In this exercise we look for the strain along [0001] under uniaxial stress at which Nb3AlPtMo3 (R3) has a uniaxial stress of 1.932 GPa, within 0.400 GPa. The calculations are done with PBE in VASP 6.6.1. Only the settings -2, -1, +1 and +2 % are open to calculation, so the search proceeds over this list alone.

At -1 %, the starting point, the result is -1.960 GPa. At this stage the value is too low. It is known that more stretching needs more tensile stress, and so the setting +2 % should bring the value closer to the target. The run gives 3.564 GPa.

A linear estimate from the last two points puts the target at roughly +1.1 %, so the next run is at +1 %, the nearest setting we can use. It yields 1.858 GPa. This is within the tolerance of the target, so the search ends here.

The runs discussed so far are gathered here, listed in the order in which they were performed.

<table>
<tr><th>strain (%)</th><th>uniaxial stress (GPa)</th></tr>
<tr><td>-1</td><td>-1.960</td></tr>
<tr><td>2</td><td>3.564</td></tr>
<tr><td>1</td><td>1.858</td></tr>
</table>